A screen of crystals that contain aluminium for a target band gap

Among 11 crystals that contain aluminium, one with a band gap of 1.081 eV is sought. The tolerance is 0.200 eV. Calculations run one by one with GPAW 26.7.0 and HSE06@PBE. Before these calculations, all structures were relaxed with PBEsol.

Already known for all candidates is the mean atomic mass. It appears in the table.

| candidate | mean atomic mass (u) |
|---|---|
| MgZnAl3GaO8 (R3m) | 26.3 |
| GaAlN2 (F-43m) | 31.2 |
| LuYAl2O6 (P4/mmm) | 41.4 |
| AlGa7Sb2As5P (Pm) | 72.8 |
| Al7GaN8 (Pm) | 23.2 |
| AlIn3Hg2Se8 (C2) | 100.3 |
| AlGa4InAs6 (P3m1) | 72.5 |
| MgAl2O4 (R3m) | 20.3 |
| Al3BP4 (P-43m) | 27.0 |
| InAlSb2 (Pmc2_1) | 96.3 |
| AlGa2InAsP3 (Imm2) | 56.1 |

This search draws on earlier results for crystals that contain aluminium. In those, the band gap was mostly smaller when the mean atomic mass was higher. The next candidate is chosen accordingly.

First, Al3BP4 is calculated. It gives 1.821 eV. This is above the target. The next candidate should have a higher mean atomic mass. The choice is LuYAl2O6 (41.4 u), which gives 4.777 eV. The step to LuYAl2O6 went the wrong way. The rule of thumb does not always hold. The mean atomic mass is one factor among others. To bring the result down, a crystal with a higher mean atomic mass is chosen, namely InAlSb2 at 96.3 u, and it yields 1.173 eV. This crystal is the one that was looked for.